**Finding a match in density among crystals of space group Fm-3m**

Here's a search through 10 crystals of space group Fm-3m for a density of 2.1 g/cm³ (tolerance 0.4 g/cm³). Each density is a PBEsol calculation in VASP, done one candidate at a time. Here are the candidates with their known mean atomic mass:

```
candidate,mean atomic mass (u)
Ba2MgWO6,58
Li3Ga,23
Cs2AgPdF6,59
BaLaFe2O6,48
Ag3W,127
Cs2NaScBr6,81
Na2PdI6,102
Rb2NaScF6,35
HfVIr6,173
Ag2SeBr6,86
```

Earlier results for crystals of space group Fm-3m show that a higher mean atomic mass mostly goes with a higher density, so that's a useful guide for picking the next candidate.

1. The first candidate is Rb2NaScF6, and its density comes out at 3.7 g/cm³.
2. Too high. Moving to a lower mean atomic mass, the next candidate is Li3Ga (23 u), which gives 2.4 g/cm³.

It's within the tolerance, so this is the one. Total: two runs.